For NaCrN2 (I-42d), the biaxial strain in the (001) plane is varied until the calculated maximum atomic spin moment equals 0.88 μB within 0.01 μB. All runs use AM05 in SIESTA. The atomic positions and cell shapes were optimized in advance with another method, PBE. Calculations are available only at the settings -1.6, -0.8, 0, +0.8 and +1.6 %.

The initial run is made at 0 % and gives 0.83 μB.
This is too low. A single run does not show which way the setting should move, so a second run is made at +1.6 %. It gives 0.91 μB.
The last two results, joined by a straight line, point to about +1.00 %. Since the nearest available setting is +0.8 %, the next run is made there. It gives 0.88 μB.
That result is within the tolerance, and the search is complete after three runs.